Selection of films with (11-20) faces with a given ionisation energy

We search 17 films with (11-20) faces for an ionisation energy of 4.75 eV, within 0.08 eV, calculating one candidate at a time with r2SCAN in GPAW. The structures used here had been relaxed with PBE in a previous step.

The table below lists the band gap of each candidate from earlier calculations.

```
candidate         crystal structure                    film  band gap (eV)
Li4CdP2(11-20)                 R-3m                  10.9 Å          1.061
ScCuS2(11-20)                  P3m1                   5.6 Å          1.181
GaInAsP(11-20)                  R3m                   6.2 Å          0.709
CdSiAs2(11-20)                    –  8 Å, As at the surface          0.518
AlGa2As2P(11-20)               P3m1                   6.0 Å          0.663
GaInP2(11-20)                  P3m1                   8.1 Å          1.963
BaCd2TeC(11-20)                P3m1                   4.4 Å          0.809
LiGaAsI(11-20)                  R3m                  10.4 Å          1.319
SiGe3(11-20)                   P3m1        10.0 Å, H-capped          1.363
LiGaS2(11-20)                   R3m                   9.0 Å          2.236
CuAgCl2(11-20)                 P3m1                   7.9 Å          1.626
GaInAsN(11-20)                 P3m1                   7.6 Å          0.770
AlP(11-20)                 wurtzite                   7.8 Å          2.255
LiCuCl2(11-20)                 P3m1                   7.8 Å          2.763
GaAlAs2(11-20)                  R3m                   4.1 Å          2.065
CaAl2Si2(11-20)               P-3m1                   8.3 Å          0.615
GeTe(11-20)                     R3m                   8.4 Å          0.849
```

Since earlier results for films with (11-20) faces mostly pair a larger band gap with a higher ionisation energy, the candidates are chosen accordingly.

A first calculation for Li4CdP2(11-20) gives 4.41 eV. Below the target, the search moves to a larger band gap and takes SiGe3(11-20) (1.363 eV). This gives 4.72 eV. This crystal meets the target of 4.75 eV within the tolerance, and the search stops.